The task is to pick, from 11 crystals that contain gallium, the one whose shear modulus is 42 GPa within 1 GPa. We work through the candidates one by one, using PET-MAD-S 1.6 in UPET. Here is the volume per atom for each candidate, as found in earlier calculations.

| candidate | structure | volume per atom (Å³) |
|---|---|---|
| Ga4InBi3P2 | R3m | 28.262 |
| Ga2InSbAsP | Pmn2_1 | 25.449 |
| AlGa3In2Sb6 | Pmm2 | 30.977 |
| Al2Ga2Bi2SbP | C2 | 28.032 |
| Ga5InP6 | Cm | 21.117 |
| AlGa2As2P | Pm | 21.992 |
| AlGa7Sb4As4 | Pm | 25.817 |
| YGaIn4N6 | Cm | 15.227 |
| Ga6SbPS4 | C2/m | 18.703 |
| GaIn4P5 | Imm2 | 24.544 |
| Al5GaIn2As8 | I-4m2 | 24.187 |

For crystals that contain gallium, earlier results suggest that a larger volume per atom usually goes with a lower shear modulus. This helps us decide which candidate to try.

Starting with Ga2InSbAsP, we get a shear modulus of 33 GPa.

Too low. The next candidate should have a smaller volume per atom, so we take Ga5InP6, at 21.117 Å³, and get 46 GPa.

From a linear estimate through the last two points, the target lay near a volume per atom of 22.450 Å³. The nearest candidate left was AlGa2As2P, with 21.992 Å³. Its result was 43 GPa.

This lies within the tolerance, so the search ends with this crystal.